This section searches 11 crystals that contain strontium for a mean nearest-neighbour distance of 2.7560 Å, with a tolerance of 0.0400 Å. The calculations use PET-OMat-S in UPET and proceed candidate by candidate. The candidates and their known mean atomic masses appear in the table.

```
candidate           mean atomic mass (u)
BaSrZrVO6 (F-43m)                   46.3
SrPd2As2 (P4/mmm)                   90.1
SrMg2FeH8 (P-3m1)                   16.7
SrAuAs (P6_3/mmc)                  119.8
NaSrInHg (P4/mmm)                  106.5
Sr2HfTiO6 (I4/m)                    49.8
SrMgGe (P-6m2)                      61.5
SrNiAgAs2 (I-4m2)                   80.8
SrAl2Ag (P4/mmm)                    62.4
SrLi3AlTe4 (P-43m)                  71.8
SrMnF6 (Fm-3m)                      32.1
```

Among crystals that contain strontium, a higher mean atomic mass has mostly gone with a larger mean nearest-neighbour distance in earlier results. The search uses this to choose among the candidates.

Starting with SrNiAgAs2, we obtain 2.7138 Å. Since the value is too low, the next candidate should have a higher mean atomic mass. For SrPd2As2 (90.1 u), the result is 2.7386 Å. With this result the target is met within the tolerance. This crystal is the answer, and the search took two runs.